## InSb (wurtzite): finding the thickness of a film with (10-10) faces that gives a target electron affinity

Using PBE in GPAW, we searched for the thickness of a film with (10-10) faces at which InSb (wurtzite) has an electron affinity of 3.90 eV, within 0.02 eV. Only 4, 8.1, 12.1 and 16.1 Å are available as settings for the runs.

A first calculation at 4 Å yields 3.76 eV. Since the first run used an extreme setting and came out too low, the search could only continue in one direction. 8.1 Å was next and gave 3.91 eV. This is within the tolerance, and the search ends.